Following the density of LaYAl2O6 (I-42m) as the pressure changes, up to the target value

Here the task is to find which pressure gives LaYAl2O6 (I-42m) a density of 6.35 g/cm³, within 0.02 g/cm³, and PBEsol calculations in VASP 6.6.1 do the work. What we have to work with is a fixed set of settings, namely 0, 4, 8, 12 and 16 GPa.

First we try 0 GPa. That gives 6.02 g/cm³. The value so far is too low, and since pressure raises the density, the next setting to try is 8 GPa, which gives 6.24 g/cm³. A straight line through the last two runs reaches the target at about 12.0 GPa. The nearest setting we can use is 12 GPa, and it gives 6.34 g/cm³. So we have hit the target of 6.35 g/cm³ within the tolerance, and it took three runs in total.